### Target mean nearest-neighbour distance within a set of crystals that contain niobium

Goal: find which of 10 crystals that contain niobium has a mean nearest-neighbour distance of 2.2407 Å, within 0.0200 Å. Candidates are calculated one at a time with MACE-MPA-0 in MACE 0.3.16. Known mean atomic masses of the candidates:

| candidate | structure | mean atomic mass (u) |
|---|---|---|
| Zr2TiNbO8 | Pmmm | 38 |
| NbCo3Ru2 | P3m1 | 79 |
| Hf2Ti4TaNbO16 | Imm2 | 45 |
| Ba2ScNbS6 | Fm-3m | 60 |
| NbVS4 | Cmmm | 45 |
| TiNb2N3 | P-3m1 | 46 |
| NbN | WC type | 53 |
| TiNbSi4 | Amm2 | 42 |
| NbAlNiRu | P4mm | 70 |
| TaNbAl6 | C2/m | 54 |

Earlier results for crystals that contain niobium show that those with a higher mean atomic mass mostly have a larger mean nearest-neighbour distance. This guides the choice.

Run 1, NbCo3Ru2: 2.5358 Å.

Too high. We move to a lower mean atomic mass and take Ba2ScNbS6 (60 u), which gives 2.6705 Å.

Ba2ScNbS6 goes against the expected trend and lands further from the target, so more than mean atomic mass matters here. The search continues. Since the value is too high, we pick Zr2TiNbO8, whose mean atomic mass is lower at 38 u. The result is 2.0553 Å.

Below target. The next candidate, TiNb2N3, has a higher mean atomic mass of 46 u and gives 2.1686 Å.

A linear estimate from the last two results places the target near a mean atomic mass of 51 u. The closest remaining candidate is NbN, at 53 u, which gives 2.2341 Å.

This crystal fits the target within tolerance, so the search stops here.